The goal is the biaxial strain in the (0001) plane that brings the volume per atom of TiAg3 (P6_3/mmc) to 17.59 Å³, within 0.04 Å³. We calculate with EAM in LAMMPS 22 Jul 2025. For this question, the data set offers runs at -2, -1, 0, +1 and +2 % and nowhere else.

A first run at −2 % returns 16.94 Å³. The value so far is too low. Since stretching a crystal usually gives it more volume, the search moves to −1 %, which gives 17.16 Å³. A straight line through the two latest runs hits the target at roughly +1.0 %. At +1 %, the nearest available setting, the result is 17.59 Å³. The search stops at +1 %, where the value of 17.59 Å³ meets the target of 17.59 Å³.